Crystals that contain palladium screened for a given density

We searched 9 crystals that contain palladium for one with a density of 10.6 g/cm³, within 0.2 g/cm³, calculating the density of each candidate in turn with MACE-MPA-0 in MACE 0.3.16. The following table lists the mean atomic mass, already known for each candidate.

| candidate | mean atomic mass (u) |
|---|---|
| CaPd2Ge2 (I4/mmm) | 79.64 |
| MgPdO2 (R-3m) | 40.68 |
| Fe3Ni2Pd4Si3 (P-3m1) | 66.24 |
| PdWMoSi3 (Amm2) | 78.41 |
| NiAu2PdSn4 (P-3m1) | 129.24 |
| Ba2Ca2CdPd3O8 (P4/mmm) | 57.15 |
| NiPdBi2 (P-3m1) | 145.77 |
| PdRu3Si4 (Amm2) | 65.25 |
| Ni3PdSi4 (Amm2) | 49.35 |

The choice of the next candidate followed earlier results for crystals that contain palladium, in which a higher mean atomic mass was mostly accompanied by a higher density.

The calculation for the first candidate, MgPdO2, gave 6.2 g/cm³. That was too low, so a crystal with a higher mean atomic mass came next: NiAu2PdSn4, whose mean atomic mass was 129.24 u. It gave 10.1 g/cm³. From the last two results, a linear estimate pointed to a mean atomic mass of about 140.59 u. Among the remaining candidates, NiPdBi2 was closest, with 145.77 u, and its result was 11.3 g/cm³. After three runs, the search was stopped. The results and the search rule placed the mean atomic mass of the wanted crystal between 129.24 u and 145.77 u, and no remaining candidate had a value there. Of the crystals computed, NiAu2PdSn4 came closest, with 10.1 g/cm³ against the target of 10.6 g/cm³.